### Screening crystals of four elements for a target maximum zone-centre phonon frequency without LO shift

The search covers 10 crystals of four elements, with a target maximum zone-centre phonon frequency without LO shift of 316 cm⁻¹ and a tolerance of 20 cm⁻¹. The maximum zone-centre phonon frequency without LO shift of one candidate at a time is calculated with MACE-MPA-0+D3(BJ) in MACE 0.3.16.

The volume per atom of each candidate is known from earlier calculations and is listed below.

| candidate | structure | volume per atom (Å³) |
|---|---|---|
| Al3Ga2Sb2As3 | Cm | 24.95 |
| LaLuAl2O6 | P-3m1 | 12.22 |
| TiSn3Se3S5 | Pm | 22.18 |
| Si4BiSb3O14 | R-3m | 10.74 |
| InCuSeS | Cc | 22.67 |
| MgZn2Sn3O6 | Pm | 15.18 |
| YAlCO | P6_3mc | 13.33 |
| CuBiAsCl | R3m | 26.77 |
| TaGaPb2N4 | P4mm | 14.99 |
| Ga4InAs2P3 | R3m | 22.34 |

Among crystals of four elements, those with a larger volume per atom have mostly had a lower maximum zone-centre phonon frequency without LO shift in earlier results, and the search uses this as a guide.

1. For Si4BiSb3O14, the first candidate, the maximum zone-centre phonon frequency without LO shift comes out as 701 cm⁻¹.
2. With the result too high, the search turns to a larger volume per atom. TiSn3Se3S5, with 22.18 Å³, gives 312 cm⁻¹.

This lies inside the tolerance, which identifies this crystal as the one sought.